The goal is a volume per atom of 13.24 Å³ for Ba2TaFeO6 (P4/mmm), with a tolerance of 0.02 Å³, and the setting we vary is the biaxial strain in the (001) plane. Each run is a PBEsol calculation in VASP. The set of possible runs is limited to -1.6, -0.8, 0, +0.8 and +1.6 %.

Starting at 0 %, the result is 13.12 Å³. The value so far is too low. We know that stretching a crystal usually gives it more volume, so the next setting should lie on the side that corrects this. That points to +1.6 %, which gives 13.34 Å³. If we draw a straight line through the last two runs, it reaches the target at about +0.87 %. The nearest setting we can use is +0.8 %, and that gives 13.23 Å³. This result is within the tolerance, which ends the search.